The mean nearest-neighbour distance of TiTaC2 (R-3m) should reach 2.203 Å, within 0.003 Å. The biaxial strain in the (0001) plane needed for this is found from PET-OMat-S calculations in UPET 0.3.1. Calculations are available only at the following settings: -3, -1.5, 0, +1.5 and +3 %.

The run at +3 % comes first and gives 2.236 Å. It is known that stretching a crystal usually moves its atoms apart. As the value is too high, the search moves to 0 % and obtains 2.201 Å. The value falls inside the tolerance around the target, 2.203 Å, and the search ends. By interpolation, the setting for exactly 2.203 Å is about +0.17 %.